Finding the biaxial strain in the (0001) plane that gives Ge (R-3) a chosen mean nearest-neighbour distance

Our task is to find the biaxial strain in the (0001) plane that brings the mean nearest-neighbour distance of Ge (R-3) to 2.529 Å, within 0.001 Å. Each trial is a calculation with PBE, run in GPAW. The available settings are limited to 0, +1, +2 and +3 %. Other settings cannot be computed.

Our first run is at 0 %. It yields 2.512 Å. Here the result is too low. Since stretching a crystal usually moves its atoms apart, we can tell where to look rather than guess. The next run uses +1 %, and it yields 2.520 Å.

Drawing a straight line through the last two results, we expect the target near +2.1 %. We run at +2 %, the closest setting available, and obtain 2.529 Å. That value is near enough to the target, so we stop after three runs.

Here are all the runs from this text, set out in order. The first row is the first run made.

| strain (%) | mean nearest-neighbour distance (Å) |
|---|---|
| 0 | 2.512 |
| 1 | 2.520 |
| 2 | 2.529 |